## Matching a target ionisation energy within films with (110) faces

This entry searches 9 films with (110) faces for one whose ionisation energy is 3.4 eV to within 0.1 eV. Candidates are calculated one after another with LAK, using VASP. All structures were first relaxed with r2SCAN, and the properties were then calculated on those geometries.

Earlier calculations give the band gap of each candidate, as listed in the table below.

```
candidate      crystal structure    film  band gap (eV)
Ba2YNbO6(110)              Fm-3m   6.0 Å          2.498
TiO2(110)               I4_1/amd   5.3 Å          3.358
AlN(110)               rock salt  15.7 Å          1.750
Nb2O5(110)                  C2/m  11.0 Å          2.849
SrSe(110)              rock salt   8.8 Å          2.388
ZnS(110)             zinc blende   3.9 Å          3.416
SnPbTe2(110)              P4/mmm   6.4 Å          0.918
Ca2AuBi(110)             Heusler  10.6 Å          0.239
Li4HN(110)                I4_1/a   5.1 Å          1.743
```

Among films with (110) faces, a larger band gap has generally gone together with a higher ionisation energy in earlier results, which helps to decide which candidate to try.

Starting with SrSe(110), the calculation gives 4.5 eV. As the result is too high, the search moves to a smaller band gap and takes Li4HN(110) (1.743 eV), which comes out at 3.4 eV. The result lies within the allowed deviation from the target, and this crystal ends the search.